Adjusting share of C replaced by B to reach a target lattice parameter a in VWC2 (Pmm2)

Target for this search: a lattice parameter a of 2.792 Å for VWC2 (Pmm2), within 0.002 Å, set by choosing the share of C replaced by B. The runs are done with PBE in VASP. Runs are possible only at the following settings: 0, 6.25, 12.5 and 25 %.

The search begins at 12.5 %, which gives 2.799 Å. That is too high, and one run does not show which way to go, so a second run follows at 6.25 %. It gives 2.791 Å. Here the result falls within the tolerance around the target 2.792 Å, and the search ends. For exactly 2.792 Å, the interpolated setting is about 7.03 %.